Among 10 crystals that contain tin, we are looking for one whose maximum zone-centre phonon frequency without LO shift is 320.7 cm⁻¹, to within 20.0 cm⁻¹. Each candidate is calculated in turn with PET-MAD-S 1.6 in UPET. Earlier calculations give us a starting point: the bulk modulus of each candidate, shown in the table below.

```
candidate,structure,bulk modulus (GPa)
Cs4WSnCl12,P4/mmm,11.3
In2SnF6,Fm-3m,25.3
ZrTiPd2Sn2,P-4m2,118.9
Si5Ge6Sn,P3m1,72.6
SnO2,rutile,201.5
GeSn2N4,P2_1/m,137.9
Si4SnC5,P3m1,195.6
CuAuSn8,C222,53.9
SiSn2Pb,P3m1,43.5
Hf2SnN4,Imma,200.8
```

For crystals that contain tin, earlier results point to a simple trend: the bulk modulus and the maximum zone-centre phonon frequency without LO shift tend to rise together, so a higher bulk modulus mostly means a higher maximum zone-centre phonon frequency without LO shift. That trend guides our choice.

First up is GeSn2N4. Its maximum zone-centre phonon frequency without LO shift is 843.7 cm⁻¹.

The result is above the target. We therefore move to a lower bulk modulus and try Cs4WSnCl12 (11.3 GPa), which gives 334.4 cm⁻¹.

With that, this crystal meets the target of 320.7 cm⁻¹, and no further candidates need checking.